Target: a band gap of 0.447 eV for AlGaIn2S6 (P-6m2), with a tolerance of 0.010 eV. We vary the pressure and calculate each case with revPBE+D3(BJ) in CP2K. The crystal structures were relaxed beforehand with PBEsol, a different method from the one used here. The settings we can actually compute are 0, 1, 2 and 3 GPa, and no others.

The first run, at 2 GPa, gives 0.508 eV. Too high, and with a single point the direction is unclear. A second run at 1 GPa gives 0.444 eV. This is close enough to 0.447 eV, within the tolerance. The search ends after two runs. Exactly 0.447 eV lies, by interpolation, at about 1.05 GPa.